The mean nearest-neighbour distance of CuRh2Se4 (spinel) should come to 2.29 Å, within 0.01 Å. I search over the pressure, with r2SCAN in VASP. I have no settings other than 0, 5, 10, 15 and 20 GPa to work with.

At 0 GPa the result is 2.42 Å. The value so far is too high. Since pressure usually brings the atoms closer together, I moved to 5 GPa, which gave 2.37 Å. A straight line through the last two runs reaches the target at about 13.0 GPa. The nearest setting available is 15 GPa, which gives 2.31 Å. A linear estimate gives about 18.3 GPa. I take 20 GPa, the nearest setting, and get 2.28 Å. That is within the tolerance, so I stop here.